**Crystals of space group Pmma screened by mean nearest-neighbour distance**

The aim is to find, among 11 crystals of space group Pmma, one with a mean nearest-neighbour distance of 2.55 Å, within 0.04 Å. Candidates are calculated one after another with SevenNet-0 in SevenNet.

For each candidate, the mean atomic mass is already available:

```json
[
  {"candidate": "InCu3O2", "mean atomic mass (u)": 56.2},
  {"candidate": "Sr6SiGeO2", "mean atomic mass (u)": 65.8},
  {"candidate": "CuAu3Sn4", "mean atomic mass (u)": 141.2},
  {"candidate": "TiIn", "mean atomic mass (u)": 81.3},
  {"candidate": "TaNbB2O8", "mean atomic mass (u)": 35.3},
  {"candidate": "CaHfAl2O6", "mean atomic mass (u)": 36.9},
  {"candidate": "ZrSiO4", "mean atomic mass (u)": 30.6},
  {"candidate": "VNiMo2Si2", "mean atomic mass (u)": 59.6},
  {"candidate": "HfTaSi4", "mean atomic mass (u)": 78.6},
  {"candidate": "AlCu", "mean atomic mass (u)": 45.3},
  {"candidate": "CuAg", "mean atomic mass (u)": 85.7}
]
```

For crystals of space group Pmma, earlier results show that the mean nearest-neighbour distance is mostly larger where the mean atomic mass is higher. This helps in choosing which candidate to try.

The first candidate is CuAu3Sn4. Its mean nearest-neighbour distance comes out as 2.80 Å.

The result is above the target. A crystal with a lower mean atomic mass is next, CuAg at 85.7 u, and it gives 2.70 Å.

Too high. The search moves to a lower mean atomic mass and takes HfTaSi4 (78.6 u). Its result is 2.56 Å.

This is the crystal the search was aiming for.